# Finding a wanted minimum direct gap among crystals that contain arsenic

We search 16 crystals that contain arsenic for one with a minimum direct gap of 0.99 eV to within 0.20 eV, running mBJ calculations in VASP one candidate at a time. We took structures that had already been relaxed with r2SCAN.

For every candidate, the mean atomic mass is already known and listed here.

```
candidate              mean atomic mass (u)
Mg3As2 (P-3m1)                           45
GaInAs2 (Aem2)                           84
Ga2SbAs (P-4m2)                          84
Al2GaSb2As (Imm2)                        74
ScNiAs (half-Heusler)                    60
Ga3SbAsP (Cm)                            73
Mg3As2 (P4_2/nmc)                        45
CaAgAs (P6_3/mmc)                        74
TaAsO4 (P-4m2)                           53
ScPdAs (half-Heusler)                    75
MgSiAs2O8 (Amm2)                         28
Sc2AsPO8 (I-4m2)                         27
Cs3As (Fm-3m)                           118
Al2In4SbAs5 (Cm)                         84
In4SbAsP2 (Pm)                           90
In3Sb2As (Imm2)                         110
```

We let earlier results for crystals that contain arsenic guide the choice. In those, the ones with a higher mean atomic mass mostly have a smaller minimum direct gap. For Mg3As2 (P-3m1), the first candidate, we obtain 1.83 eV. With the result above the target, the next choice is ScNiAs, which has a higher mean atomic mass of 60 u. Its result is 1.22 eV. From a straight line through the last two points, the target should sit at a mean atomic mass of about 66 u. Ga3SbAsP, at 73 u, is the closest one left and gives 1.24 eV. With Ga3SbAsP, the result went the wrong way, so the mean atomic mass clearly is not the whole story. We keep searching. We need to come down, so we try a higher mean atomic mass: ScPdAs at 75 u, which gives 1.12 eV. That matches the target of 0.99 eV, so this is the crystal we were looking for, found after four runs.